Our task is to find, among 12 crystals that contain cadmium, a crystal whose formation energy is -0.35 eV/atom, within 0.07 eV/atom. We use optB88-vdW in CP2K 2026.2 and calculate one candidate after another. Before we start, the table shows the known mean atomic mass of every candidate.

| candidate | structure | mean atomic mass (u) |
|---|---|---|
| Zn3CdSeS3 | P3m1 | 60 |
| Y2CdS4 | spinel | 60 |
| ZnCdTeSe | R3m | 96 |
| CsLuCdS3 | Cmcm | 86 |
| CdPtTeSe | P4/mmm | 129 |
| ZnCdSeS | P-6m2 | 72 |
| CdSnS2 | P4/mmm | 74 |
| CdHgAsCl | P3m1 | 106 |
| ZnCdAsCl | P3m1 | 72 |
| Cd6Te3Se2S | P3m1 | 104 |
| CdSnSb2 | I-42d | 119 |
| Lu2CdS4 | spinel | 84 |

For crystals that contain cadmium, a higher mean atomic mass mostly goes with a higher formation energy, as earlier results show. That helps us decide which candidate to try. The first candidate is Cd6Te3Se2S, which gives -0.57 eV/atom. The value is below the target. We move to a higher mean atomic mass and pick CdHgAsCl, with 106 u, which gives -0.34 eV/atom. This is the one we were after, with the target of -0.35 eV/atom met, and the search ends after two runs.